The question addressed here was at which share of Se replaced by Te the lattice parameter b of Ga4Se3S (Cm) would equal 3.8024 Å to within 0.0100 Å. It was answered with rVV10 calculations in the unnamed plane-wave code. The grid of settings comprised 0, 33.3, 66.7 and 100 % only.

Starting at 33.3 %, we obtained 3.8954 Å. As the first result lay above the target and its dependence on the setting was not yet known, the next run was made at 66.7 %. This gave 3.9855 Å.

The change was in the wrong direction. Moving to the other side, to 0 %, gave 3.8022 Å. This agreed with the target of 3.8024 Å within the tolerance, and no more runs were needed after three runs. An interpolation of the results indicated that exactly 3.8024 Å would be obtained at roughly 0.1 %.